Here, 12 crystals of space group R3 are candidates for a band gap of 0.85 eV, with a tolerance of 0.09 eV. Their band gaps are calculated singly with r2SCAN, run in VASP, until one fits. The atomic positions and cell shapes come from a prior relaxation at the PBEsol level. Each candidate's mean atomic mass is known from the outset and appears in the table below.

```
candidate,mean atomic mass (u)
LiPb2BiO6,72.63
KLiTaNbSe6,79.37
Ta3MoSe6,111.26
Ta3MoO6,73.48
MnFeBiSbO6,53.75
Mg2SiSnO6,29.14
MgCdSn2O6,47.01
Ta3MoS6,83.12
Ti2MnSnO6,36.54
ZnCdSn2O6,51.12
Ba2SrAl3Si3H3,44.21
ZnCo4Ge3,64.88
```

The choice of candidates is guided by a trend seen in earlier results for crystals of space group R3, in which a higher mean atomic mass is mostly accompanied by a smaller band gap.

Beginning with Ta3MoO6, the band gap is found to be 0.00 eV. With the value below the target, MnFeBiSbO6 is chosen for its lower mean atomic mass of 53.75 u. Its result is 0.00 eV. The last result lies below the target, which points to a crystal with a lower mean atomic mass. Ti2MnSnO6, at 36.54 u, produces 1.40 eV. The target should lie near a mean atomic mass of 43.30 u, by a straight line through the last two results. Ba2SrAl3Si3H3 has 44.21 u, the nearest value left. The calculation gives 0.88 eV. That matches the target of 0.85 eV, so this crystal is the one being looked for.